The aim is to locate the strain along [1-100] under uniaxial stress for which HgTe (P3_221) has a band gap of 0.356 eV, accurate to 0.003 eV, and CP2K calculations at the PBEsol level serve this purpose. Only the settings -2.25, -1.5, -0.75 and 0 % are accessible to the calculations, which restricts the comparison to these points.

The search begins at -1.5 %, where the result is 0.305 eV. The first value undershoots, and to learn which way to proceed a run at -0.75 % is added, which gives 0.348 eV. Moving in the right direction without yet reaching the target, the search proceeds to 0 %, where the result is 0.356 eV. Since this meets the target of 0.356 eV within the tolerance, the search ended here, having required three runs in all.

All of the runs mentioned in this section appear in the table below, listed in the order they were performed.

| strain (%) | band gap (eV) |
|---|---|
| -1.5 | 0.305 |
| -0.75 | 0.348 |
| 0 | 0.356 |